Choosing among crystals of two elements by their transverse speeds of sound

The task is to find, among 10 crystals of two elements, one whose transverse speed of sound is 1.6 km/s to within 0.1 km/s. Each candidate is calculated separately with PBE in CP2K 2026.2.

For all candidates, the mean atomic mass is known in advance:

| candidate | structure | mean atomic mass (u) |
|---|---|---|
| CuI | zinc blende | 95.2 |
| Mn3Sb | Cu3Au type | 71.6 |
| TiO2 | rutile | 26.6 |
| InSb | zinc blende | 118.3 |
| Mg7Nb | Fm-3m | 32.9 |
| TiAl2 | fluorite | 33.9 |
| LuH2 | fluorite | 59.0 |
| InAs | zinc blende | 94.9 |
| Ge5C3 | P-43m | 49.9 |
| SiC | Imm2 | 20.0 |

Earlier results for crystals of two elements show that those with a higher mean atomic mass mostly have a lower transverse speed of sound. This guides the choice.

The search starts with Mg7Nb, which gives 3.4 km/s. Since the value is too high, we choose Mn3Sb, whose mean atomic mass is higher, at 71.6 u. Its result is 3.3 km/s. This is too high, so the next candidate should have a higher mean atomic mass: CuI, with 95.2 u. It gives 1.6 km/s. This crystal meets the target of 1.6 km/s within the tolerance, so it is the one we wanted.